There are 16 crystals that contain carbon to choose from. We want one with a mean nearest-neighbour distance of 2.1218 Å, give or take 0.0200 Å. Each candidate is calculated in turn with LDA in VASP. For each candidate, the table shows its known mean atomic mass.

```
candidate   structure  mean atomic mass (u)
BaC2           P6/mmm                 53.78
VSnPbC           P3m1                 97.22
TaNbCrC3         I4mm                 60.31
Si4SnC5           R3m                 29.11
TaVCN          P4/mmm                 64.48
TaAlMoC        P6_3mc                 78.97
ReMoTe2C2        P2/m                 93.56
Si2GeC           P3m1                 35.20
TiSiC2         P6_3mc                 24.99
Si6GeC5          P3m1                 25.10
Si2Ge3Pb2C       Cmm2                 87.56
CrC         rock salt                 32.00
MgNi3C          Pm-3m                 42.48
CoCuBC           Amm2                 36.33
PbC         NiAs type                109.61
MnRh3B2C2       P-6m2                 51.16
```

Among crystals that contain carbon, a higher mean atomic mass mostly goes with a larger mean nearest-neighbour distance, according to earlier results. The search uses this to pick the next candidate.

1. We start with VSnPbC. The result is 2.1884 Å.
2. To bring the value down, we need a lower mean atomic mass. Si2Ge3Pb2C has 87.56 u and gives 2.2520 Å.
3. The result for Si2Ge3Pb2C moved away from the target, against the rule of thumb. So the mean atomic mass is not all that counts. The search goes on. To bring the value down, we need a lower mean atomic mass. TaVCN has 64.48 u and gives 2.1153 Å.

So the search has found its crystal. It took three runs.